Adjusting the thickness of a film with (11-20) faces to set the electron affinity of Al2CS (R3m)

The search concerned Al2CS (R3m): at which thickness of a film with (11-20) faces would its electron affinity be 3.73 eV, within 0.04 eV? It was carried out with PBE+D2 in Quantum ESPRESSO. The atomic positions and cells had been relaxed with PBE before the present calculations were made. Calculations could be performed at 3.5, 6.9, 10.4 and 13.8 Å, and at these settings alone.

A first run was made at 3.5 Å. It gave 3.05 eV. The opening run sat at the limit of the available settings and fell short of the target. With every remaining setting lying on one side, 10.4 Å followed and gave 3.81 eV. Because the target fell between the results obtained at 3.5 Å and 10.4 Å, the following run was made at 6.9 Å. It gave 3.71 eV. This result met the target of 3.73 eV within the tolerance, which ended the search after three runs.